Sought here is the pressure at which InP (zinc blende) attains a longitudinal speed of sound of 4.79 km/s, within 0.02 km/s, as calculated with PBEsol in VASP. Only the following settings are available for the runs: 0, 2, 4 and 6 GPa.

At 2 GPa, the first run gives 4.93 km/s.

This is above the target, and one run does not show which way to go, so a second run is made at 0 GPa. It gives 4.80 km/s. This meets the target: at 0 GPa, the value is 4.80 km/s, after two runs in total.